### Crystals of three elements: looking for a suitable mean nearest-neighbour distance

I looked for one of 8 crystals of three elements with a mean nearest-neighbour distance of 2.577 Å within 0.030 Å, calculating the candidates one by one with PBE+D3(BJ) in GPAW 26.7.0. The table below lists each candidate together with its mean atomic mass, known beforehand.

```
candidate,structure,mean atomic mass (u)
Hf2SeS3,P3m1,88.7
Al2Ga3P5,Cm,41.8
LaSbTe4,P-6m2,128.5
MgSn5O6,Pm,59.5
TiTeS,P-3m1,69.2
ZrTiI8,P2,115.4
CdPbI4,P3m1,137.9
HfNbSe4,P2/m,97.9
```

Within crystals of three elements, earlier results point to a larger mean nearest-neighbour distance for those with a higher mean atomic mass in most cases, so I used that as a guide.

I started with TiTeS, which came out at 2.533 Å.

Since the result is below the target, I picked Hf2SeS3, whose mean atomic mass is higher, at 88.7 u. It came out at 2.563 Å.

So this is the crystal in question, and the search ended after two runs.